This section searches 13 crystals that contain rubidium for a maximum zone-centre phonon frequency without LO shift of 116.83 cm⁻¹ within 20.00 cm⁻¹, calculating one candidate after another with PET-MAD-S 1.6 in UPET.

Values of mean atomic mass, already known for all candidates, are as follows.

| candidate | structure | mean atomic mass (u) |
|---|---|---|
| RbAu3S2 | C2/m | 123.4 |
| RbIBr2 | P4/mmm | 93.0 |
| Cs2Rb2BrCl3 | P4mm | 77.9 |
| Rb2Li2AsBr | R3m | 56.6 |
| Rb2AgBiCl6 | P4/mmm | 70.0 |
| Rb5AgSe3 | P-62m | 85.8 |
| RbTlTe | Pnma | 139.1 |
| Cs2RbYF6 | Fm-3m | 55.4 |
| RbNaMg2F6 | P4/mmm | 27.1 |
| RbGaCuAs2 | P-4m2 | 73.7 |
| Rb2Sn2H5Br | P4/mmm | 49.3 |
| Rb5AuSe3 | P-62m | 95.7 |
| CsRbClF | P4/mmm | 68.2 |

Rule from earlier results, limited to crystals that contain rubidium: a higher mean atomic mass mostly goes with a lower maximum zone-centre phonon frequency without LO shift. This rule guides the choice. RbNaMg2F6 is calculated first. Its maximum zone-centre phonon frequency without LO shift is 551.81 cm⁻¹. Too high. Next: RbGaCuAs2, with a higher mean atomic mass (73.7 u). Result: 239.68 cm⁻¹. A straight line through the last two results puts the target at a mean atomic mass of about 92.0 u. Of the crystals left, RbIBr2 comes nearest, with 93.0 u, and gives 234.62 cm⁻¹. The value is above the target, which calls for a higher mean atomic mass. Rb5AuSe3, at 95.7 u, gives 155.32 cm⁻¹. Since the value lies above the target, RbAu3S2 is chosen for its higher mean atomic mass of 123.4 u. It yields 380.43 cm⁻¹. The result for RbAu3S2 moved away from the target, contrary to the rule of thumb, so the mean atomic mass does not determine the outcome alone. The search continues. Since the value lies above the target, RbTlTe is chosen for its higher mean atomic mass of 139.1 u. It yields 117.32 cm⁻¹. This crystal is the one sought, and the search ends after six runs.